### Crystals of three elements: search for a set longitudinal speed of sound

Among 15 crystals of three elements, a crystal with a longitudinal speed of sound of 4.7 km/s, within 0.2 km/s, was sought. Candidates were calculated one after another with revPBE in GPAW 26.7.0.

The following table gives the mean nearest-neighbour distance of the candidates, as found in earlier calculations.

```
candidate         structure  mean nearest-neighbour distance (Å)
GaBP2                  P3m1                                2.107
Mg4GeSn              P4/mmm                                2.861
RbPbI3     cubic perovskite                                3.515
YPtBi          half-Heusler                                2.934
Al2SbAs                P3m1                                2.559
GaAlN2                P-4m2                                1.941
YNiBi          half-Heusler                                2.826
GaAlP2                 P3m1                                2.403
VAlFe2              Heusler                                2.489
InAlSb2               P-4m2                                2.763
CsPbI3     cubic perovskite                                3.531
Al2SbAs               P-4m2                                2.574
GaAlAs2                P3m1                                2.503
LiZnP          half-Heusler                                2.515
LiZnAs         half-Heusler                                2.611
```

Since earlier results for crystals of three elements had mostly paired a larger mean nearest-neighbour distance with a lower longitudinal speed of sound, this relation was used to pick the next candidate.

The first candidate, YPtBi, gave a longitudinal speed of sound of 3.6 km/s. This was too low, so a crystal with a smaller mean nearest-neighbour distance came next: LiZnAs, with 2.611 Å. It gave 4.8 km/s. This was the crystal that had been looked for, and the search ended.